# Locating a required minimum direct gap among crystals of space group F-43m

Among 10 crystals of space group F-43m, a crystal with a minimum direct gap of 1.2 eV, within 0.1 eV, is sought. Candidates are calculated one after another with PBEsol, using VASP. Structural relaxation had been performed separately, with PBE, before the values reported here were computed.

The candidates are listed below together with their mean atomic mass, which is known in advance.

```
candidate   mean atomic mass (u)
SrCaZrTiO6                  36.3
CsLiCrO4                    36.5
KSrHfBiO6                   61.0
HfSiO4                      45.1
SnSiO4                      35.1
KSrTiBiO6                   48.0
SrCaHfTiO6                  45.0
CsKTeCl6                    56.9
KSrZrBiO6                   52.3
RbNaTiF6                    30.0
```

Earlier results show a trend for crystals of space group F-43m: those with a higher mean atomic mass mostly have a smaller minimum direct gap. Candidates are chosen with this in mind.

The first crystal taken up is SrCaHfTiO6, and its minimum direct gap is found to be 2.4 eV. As the value is too high, a candidate with a higher mean atomic mass is selected, namely KSrZrBiO6, with 52.3 u. Its result is 1.2 eV. The target is met by KSrZrBiO6, with 1.2 eV, after two runs.